Target: a lattice parameter b of 7.08 Å for TeO3 (Pnma), within 0.02 Å. The setting varied is share of Te replaced by Se, and each run is carried out with PBE in VASP. Runs are possible at 0, 25, 50, 75 and 100 % and at no other setting.

At 100 %, the initial run yields 6.98 Å. With the first run at the limit of the range giving too low a value, the remaining settings all lie on one side of it. Of these, 75 % is taken next. The result is 7.08 Å. This meets the target of 7.08 Å within the tolerance, which concludes the search.